### Which biaxial strain in the (001) plane brings the mean nearest-neighbour distance of BaSrTi2O6 (P4mm) to a set value?

Which biaxial strain in the (001) plane gives BaSrTi2O6 (P4mm) a mean nearest-neighbour distance of 2.12 Å, to within 0.01 Å? Runs with CHGNet 0.3.0 in the chgnet package settle the question. You can run the calculation only at -1.5, 0, +1.5 and +3 %.

The first run, at 0 %, gives 2.08 Å. The current value is too low. From physics we know that stretching a crystal usually moves its atoms apart, so +1.5 % is the sensible next choice. It yields 2.10 Å. A linear estimate from the last two runs points to about +3.0 %. You take the closest setting, +3 %, and get 2.12 Å. That meets the target within the tolerance. The search ends here, after three runs.